The target is a minimum direct gap of 2.59 eV for AlCuO2 (P6_3/mmc), with a tolerance of 0.01 eV. The setting to be varied is the strain along [0001] under uniaxial stress. All runs use PBE in FLEUR. Before these calculations, all structures were relaxed with PBEsol. Only the settings -4.5, -3, -1.5 and 0 % can be computed. Values between them are not available.

At 0 %, the starting point, the value is 2.54 eV.

The value from the first run is too low. That run used the outermost setting, so nothing lies further in that direction. We therefore turn to −3 %, and obtain 2.58 eV. This lies within the tolerance of the target, so the search ends.